A band gap of 2.382 eV, within 0.010 eV, is targeted for TaNb2VO10 (P-4) by varying the biaxial strain in the (001) plane. All runs were made in GPAW 26.7.0 with PW91. Prior to these calculations, the geometries were relaxed using another method, PBEsol. The available settings are limited to -3.6, -2.4, -1.2 and 0 %.

Starting at 0 %, the result is 2.154 eV. A result that is too low at the edge of the range leaves only one direction open. Accordingly, -2.4 % was chosen next, giving 2.323 eV. From a straight line through the two most recent results, the target should be met near -3.2 %. The run was made at -3.6 %, the nearest possible setting, giving 2.388 eV. That lies within the tolerance, and no further runs were needed.